Question: at which shear strain between [001] and [010] does the mean nearest-neighbour distance of NiPdPtRu (Pmmm) reach 2.608 Å, within 0.003 Å? We answer this with PET-OMAD-S calculations in UPET. Runs are only possible at 0, +1.5, +3 and +4.5 %.

At 0 %, the first calculation gives 2.660 Å. The opening run used one end of the settings. Its value is above what we want. Only the settings on one side can help now. With +3 %, the result is 2.628 Å.

From a linear estimate, the target lies at about +4.9 %. We pick +4.5 %, the nearest available setting, and get 2.608 Å. That is close enough to 2.608 Å. We stop after three runs.

Here is the full list of runs. The order is the order in which they were made.

| strain (%) | mean nearest-neighbour distance (Å) |
|---|---|
| 0 | 2.660 |
| 3 | 2.628 |
| 4.5 | 2.608 |